At which pressure does the density of BeTe (NiAs type) come to 6.101 g/cm³, within 0.080 g/cm³? Calculations with r2SCAN in GPAW 26.7.0 answer this. The data set covers 0, 5, 10 and 20 GPa and no intermediate settings.

Starting at 0 GPa gives a value of 5.861 g/cm³.

So far the result is too low, and pressure raises the density. This points to 10 GPa as the next setting. It gives 6.580 g/cm³.

The last two runs, joined by a straight line, point to about 3.3 GPa. The nearest setting available is 5 GPa, and it gives 6.252 g/cm³.

Neither 0 GPa nor 5 GPa gives a result within the tolerance, even though these neighbouring settings enclose the target of 6.101 g/cm³. The better of the two is 5 GPa, at 6.252 g/cm³. A linear estimate between them puts the target at about 3.1 GPa.